**Searching crystals of space group P3m1 for a wanted minimum direct gap**

Here the candidates are 11 crystals of space group P3m1, and the target is a minimum direct gap of 2.651 eV within 0.100 eV. We compute it with GLLB-SC in GPAW for one crystal at a time. The structures used here were not relaxed with the same method: they had been relaxed with PBE beforehand. The mean atomic mass is already known for every candidate and is listed below.

```
candidate	mean atomic mass (u)
MgCd3Te2Se2	96.8
SiC	20.0
Al3In2BN6	33.8
Zn2CdHg3S6	86.4
TiSi5C6	21.7
Zn8SeS7	51.7
ScBN2	20.9
Zn5CdO6	44.6
CaZnCdS3	52.3
Zn2Be2SeS3	40.5
Al3InN4	31.5
```

Previous results for crystals of space group P3m1 indicate that the minimum direct gap is mostly smaller when the mean atomic mass is higher. That helps us choose among the candidates. Our first candidate, MgCd3Te2Se2, gives 1.112 eV. The result is below target, so Zn8SeS7, with a lower mean atomic mass of 51.7 u, is next. It gives 2.664 eV. So this is the crystal we were looking for.